Here we search for a minimum direct gap of 1.66 eV, within 0.10 eV, among 9 crystals that contain nitrogen. Candidates are calculated one at a time with PBE+D3(BJ) in ABINIT 10.8.3. From earlier calculations we already know the formation energy of every candidate. Here they are:

```
candidate  structure  formation energy (eV/atom)
Al2GaB3N6       Amm2                      −0.683
B2PN           P-6m2                       0.158
Al3B5N8         Imm2                      −0.748
InH4NF4       I4/mcm                      −1.569
AlB3PN3         Pmm2                      −0.529
Al2PN          P-6m2                       0.186
Al2InB3N6       Amm2                      −0.417
GaBPN          P-6m2                      −0.073
Al4PN3         P-6m2                      −0.091
```

We pick candidates with one trend in mind. In earlier results for crystals that contain nitrogen, a higher formation energy mostly came with a smaller minimum direct gap.

1. First we calculate Al2PN and obtain 0.63 eV.
2. We need a higher result, which points to a lower formation energy. Al2InB3N6, with −0.417 eV/atom, gives 1.69 eV.

We are within the tolerance now, so the search stops here with this crystal after two runs.